Aim: find the biaxial strain in the (001) plane at which AlInCu2S4 (I-4) has a minimum direct gap of 0.648 eV (tolerance 0.006 eV). Method: PBE, run in VASP 6.6.1. Calculations are limited to the settings -2, -1, 0, +1 and +2 %.

At 0 % the result is 0.702 eV.

Since the value is too high and one run cannot show the trend, a run at -2 % follows. It gives 0.749 eV.

A straight line through the last two runs reaches the target at about +2.3 %. Nearest available setting is +2 %, which gives 0.634 eV.

With the target between the values at 0 % and +2 %, the next run is at +1 %. That gives 0.666 eV.

Search ended without a match. The target (0.648 eV) falls between the results for +1 % and +2 %, which are adjacent settings, yet both are outside tolerance. +2 % comes nearest with 0.634 eV. Linear interpolation puts the target at roughly +1.6 %.

For reference, the full list of runs, in the sequence they were done:

| strain (%) | minimum direct gap (eV) |
|---|---|
| 0 | 0.702 |
| -2 | 0.749 |
| 2 | 0.634 |
| 1 | 0.666 |